Which of the crystals of space group Cmm2 that contain sulfur has the formation energy we want

To find, among 13 crystals of space group Cmm2 that contain sulfur, the one with a formation energy of -0.20 eV/atom, within 0.03 eV/atom, I calculated the candidates one by one using PBEsol in VASP.

I started from the known mean atomic mass of each candidate, listed in the table below.

| candidate | mean atomic mass (u) |
|---|---|
| TaCu3Se2S2 | 74.21 |
| NbAg3Te2S2 | 91.98 |
| Mg2ZnCdSe2S2 | 56.06 |
| ZnCd3Te2S2 | 90.24 |
| Zn3PbSe2S2 | 78.18 |
| Ti2TaVS8 | 48.68 |
| Zn3CdSe2S2 | 66.33 |
| SiGeSn2S8 | 49.55 |
| NbAu3Te2S2 | 125.39 |
| Ba2TeS5 | 70.32 |
| NbCu3Se2S2 | 63.20 |
| NbCu3S2O2 | 47.46 |
| VCu3Se2S2 | 57.96 |

Earlier results for crystals of space group Cmm2 that contain sulfur show that those with a higher mean atomic mass mostly have a higher formation energy, and I used this to guide the choice. My first choice was NbAu3Te2S2, and its formation energy turned out to be -0.07 eV/atom. That is too high, so next I took a crystal with a lower mean atomic mass: NbAg3Te2S2, whose mean atomic mass is 91.98 u. It gave -0.19 eV/atom. That makes this crystal the one being looked for, and the search stops here.